Pressure and the density of MgZnGeSb2 (P-6m2)

For MgZnGeSb2 (P-6m2), the question was at which pressure its density would equal 5.26 g/cm³, within 0.01 g/cm³. It was answered with WC calculations run in SIESTA 5.4.2. Runs were possible only at 0, 0.5, 1 and 1.5 GPa.

The first run, at 0 GPa, gave 5.10 g/cm³. The value so far was too low. Since pressure raises the density, the next run used 1 GPa, which gave 5.20 g/cm³. A straight line through the last two runs reached the target at about 1.60 GPa. The nearest available setting was 1.5 GPa, which gave 5.25 g/cm³. This met the target within the tolerance. In all, three runs were made.

All runs described above are listed below in the order in which they were carried out.

| pressure (GPa) | density (g/cm³) |
|---|---|
| 0 | 5.10 |
| 1 | 5.20 |
| 1.5 | 5.25 |